At which biaxial strain in the (001) plane does ZrO2 (P4_2/nmc) have a band gap of 3.704 eV? We accept a deviation of 0.040 eV. The calculations use PBE in VASP 6.6.1. Only the settings -3, -1.5, 0, +1.5 and +3 % can be used for the runs.

The first run is at 0 %. It gives 4.017 eV. The value is too high. We do not yet know the direction. A second run at -3 % gives 4.264 eV. A linear estimate from the last two runs gives about +3.8 %. The nearest setting available is +3 %. There we get 3.447 eV. A straight line through the last two points crosses the target near +1.1 %. The closest setting we can run is +1.5 %. It gives 3.728 eV. This is within the tolerance, so the search ends.